A crystal with a surface energy of 0.17 J/m², within a tolerance of 0.04 J/m², is sought among 9 films with (111) faces. Calculations are performed one crystal at a time, with r2SCAN in GPAW 26.7.0. The mean nearest-neighbour distance of each candidate is known from earlier calculations and is listed below.

```
candidate	crystal structure	film	mean nearest-neighbour distance (Å)
K2S(111)	antifluorite	17.2 Å	3.1983
YIn3(111)	Cu3Au type	10.5 Å	3.1953
LuGa3(111)	Cu3Au type	12.0 Å	2.8736
Al(111)	fcc	14.0 Å	2.8249
Al2Au(111)	antifluorite	13.9 Å	2.5817
K2Te(111)	antifluorite	14.3 Å	3.5211
Na2S(111)	antifluorite	11.3 Å	2.8067
Ba2Si(111)	antifluorite	18.5 Å	3.4735
Cu3Au(111)	Cu3Au type	6.4 Å	2.5938
```

For films with (111) faces, earlier results indicate that the surface energy is mostly lower where the mean nearest-neighbour distance is larger. The candidates are chosen on this basis.

The search begins with Na2S(111), giving 0.30 J/m².

Since the value was above the target, LuGa3(111) was tried next, with a larger mean nearest-neighbour distance of 2.8736 Å. The result was 1.00 J/m².

Contrary to expectation, LuGa3(111) gave a result further from the target, so the mean nearest-neighbour distance cannot serve as the sole guide. Further candidates are considered. As the last result is too high, K2Te(111), with a larger mean nearest-neighbour distance (3.5211 Å), was calculated next and gave 0.16 J/m².

This is within the tolerance of the target, so this crystal is the one sought, and the search was ended after three runs.